Problem: at which biaxial strain in the (0001) plane does the minimum direct gap of Ge3N4 (P31c) reach 4.24 eV, within 0.02 eV? Calculations with GLLB-SC in GPAW answer this. The geometries come from an earlier relaxation with LDA. Only the following settings are available for calculation: -0.5, 0, +0.5 and +1 %.

At 0 %, the first run yields 4.10 eV. This is too low. One run does not show which way to go, so a second run is made at +1 %. It gives 3.79 eV. From the last two runs, a straight line puts the target near −0.45 %. Taking the closest setting, −0.5 %, gives 4.25 eV. The tolerance is met, so no further run is needed.

For reference, the runs are tabulated here in the order in which they were carried out.

| strain (%) | minimum direct gap (eV) |
|---|---|
| 0 | 4.10 |
| 1 | 3.79 |
| −0.5 | 4.25 |